We are looking for a crystal among 13 crystals that contain mercury whose band gap is 0.47 eV, to within 0.04 eV. Each candidate is calculated with r2SCAN in GPAW, one after the other.

For each candidate, the formation energy is known from previous calculations, as listed below.

```
candidate             formation energy (eV/atom)
Cd5HgTe6 (P31m)                            −0.50
Cd4Hg2TeSe5 (P3m1)                         −0.57
Cd2HgTeSeS (C2)                            −0.55
Cd5Hg3SeS7 (P3m1)                          −0.60
MnCu4HgGe2Te8 (Amm2)                       −0.20
KHgSe (C2/m)                               −0.82
Mg2BeCd2HgTe6 (Pm)                         −0.62
Cu2HgGeS4 (Ama2)                           −0.30
Cu2HgSnS4 (I-42m)                          −0.41
CuAgHgSnSe4 (Ama2)                         −0.26
Cu2HgSiO4 (Pmn2_1)                         −1.29
Cd4HgSe5 (Imm2)                            −0.66
Cd4HgSe5 (P6_3mc)                          −0.66
```

A useful guide comes from earlier results for crystals that contain mercury: where the formation energy is higher, the band gap is mostly smaller.

1. The first candidate is Cd4Hg2TeSe5, and its band gap comes out as 0.00 eV.
2. This falls short of the target. A candidate with a lower formation energy is needed, and KHgSe, with a formation energy of −0.82 eV/atom, gives 0.97 eV.
3. The result is above the target, which points to a crystal with a higher formation energy. Next is Cd5Hg3SeS7 (−0.60 eV/atom), giving 0.50 eV.

That matches the target of 0.47 eV within the tolerance, and the search ends after three runs.